**Which of the crystals of space group P4/mmm has the wanted effective hole mass**

Here is how I searched 9 crystals of space group P4/mmm for an effective hole mass of 1.8 mₑ, within 0.1 mₑ. The runs used mBJ in VASP 6.6.1, one candidate at a time. All crystal structures come from an earlier relaxation with PBEsol. These are the minimum direct gaps from earlier calculations, one per candidate.

| candidate | minimum direct gap (eV) |
|---|---|
| HfSnPb2O6 | 3.681 |
| Mg6SbPN2 | 1.903 |
| Ba2ZrSnO6 | 3.829 |
| Ba3HfSn2O9 | 3.507 |
| CsRbPb2I6 | 1.794 |
| Mg3HfSn2O9 | 3.490 |
| CsAgF2 | 4.814 |
| Ca2ScTaO6 | 3.384 |
| InHF2 | 6.051 |

For crystals of space group P4/mmm, earlier results show a clear trend. A larger minimum direct gap usually means a larger effective hole mass. So I picked candidates with that in mind. First up was Mg6SbPN2. The result was 0.3 mₑ. The result was below the target. So I went to a larger minimum direct gap and chose Ba2ZrSnO6 (3.829 eV). That gave 1.8 mₑ. Ba2ZrSnO6 hits the target at 1.8 mₑ, after two runs.